The aim here is to find, among 11 crystals of space group P-6m2, one with an effective electron mass of 0.14 mₑ to within 0.03 mₑ. Each candidate is calculated in turn using LDA in SIESTA 5.4.2. Earlier calculations give the band gap of each candidate, as listed below.

```
candidate  band gap (eV)
Sr2IBr3            3.164
YZn3As2P           0.663
BaLiAs             0.563
Mg5HgO6            0.387
LiBiO2             1.141
Sc2CuAgO4          2.119
Ga2CuAgO4          0.631
ZnBeS2             1.799
Al2CuAgO4          1.427
GePbC2             0.365
Y2CuAgO4           2.468
```

Earlier work on crystals of space group P-6m2 suggests a helpful rule for them: where the band gap is larger, the effective electron mass is mostly larger as well. This guides the choice.

1. Our first calculation, for Mg5HgO6, yields 0.25 mₑ.
2. Too high, so a smaller band gap is called for. The next choice is GePbC2, at 0.365 eV, and it yields 0.15 mₑ.

That settles it: this is the crystal the search set out to find.